### Finding the pressure that gives Al2Ga2GeO8 (C2/m) a chosen volume per atom

This example asks at which pressure the volume per atom of Al2Ga2GeO8 (C2/m) equals 10.327 Å³, to within 0.020 Å³. We answer it by calculations in UPET with PET-OMAD-S. Calculations are available only at the following settings: 0, 1.5, 3 and 6 GPa.

The search begins at 3 GPa, where the result is 10.120 Å³.

The value so far is too low. Since pressure lowers the volume per atom, the next setting should lie on the side this indicates, so we try 0 GPa. It gives 10.318 Å³. With this, the target of 10.327 Å³ is met within the tolerance, and the search is complete.